Identifying a crystal with the required minimum direct gap from among crystals of three elements

Which of 8 crystals of three elements has a minimum direct gap of 7.35 eV, within 0.20 eV? Candidates are calculated one by one, using HSEsol in VASP. The crystal structures were relaxed beforehand with PBE.

Known values of mean atomic mass for the candidates are as follows.

```
candidate                  mean atomic mass (u)
PbTiO3 (cubic perovskite)                  60.6
Li3PO4 (Pmn2_1)                            14.5
BaTiO3 (P4mm)                              46.6
SnPbP2 (R3m)                               97.0
MgHfO3 (R3c)                               50.2
Hf3GeO8 (Amm2)                             61.3
BaZrO3 (cubic perovskite)                  55.3
AlB2N3 (Imm2)                              15.1
```

The selection draws on earlier results for crystals of three elements, in which a higher mean atomic mass has mostly been accompanied by a smaller minimum direct gap. Hf3GeO8 was calculated first and gives 3.79 eV. Next comes AlB2N3, chosen for its lower mean atomic mass of 15.1 u because the last result was too low, and it yields 4.56 eV. The value falls short of the target. We therefore moved to Li3PO4, whose mean atomic mass is lower at 14.5 u, and obtained 7.74 eV. Outcome: no match found. The guiding rule, taken together with the results so far, places the mean atomic mass of the required crystal between 14.5 u and 15.1 u. No untried candidate lies in that interval. Closest result recorded: Li3PO4, with 7.74 eV.